The task is to find the number of layers that gives WTe2 (P6_3/mmc) an ionisation energy of 4.77 eV, to within 0.01 eV. The ionisation energy is calculated with HSE06@PBE in GPAW 26.7.0. The calculations start from structures relaxed with another method, rev-vdW-DF2. Runs are possible at 1, 2, 3 and 4 layers and at no other setting.

At 1 layer, the calculation yields 4.82 eV.

With the first run at the edge of the range and its value too high, one side of the range is closed. The next run is at 2 layers. Its value is 4.77 eV. This lies within the tolerance. The search ends here.